**Which strain along [100] under uniaxial stress gives HfTi2C3 (C2/m) the density we want?**

For HfTi2C3 (C2/m), which strain along [100] under uniaxial stress gives a density of 7.727 g/cm³, within 0.009 g/cm³? I find out by running PBE calculations in GPAW. I can only run the calculations at -2, -1, 0, +1 and +2 %, so the answer must be picked from these settings.

I begin with 0 %, which yields 7.772 g/cm³.

The current result is too high. I use the fact that stretching a crystal usually lowers its density to choose the side, and run +1 %. The result is 7.728 g/cm³. This is within the tolerance of the target, so I stop here after two runs.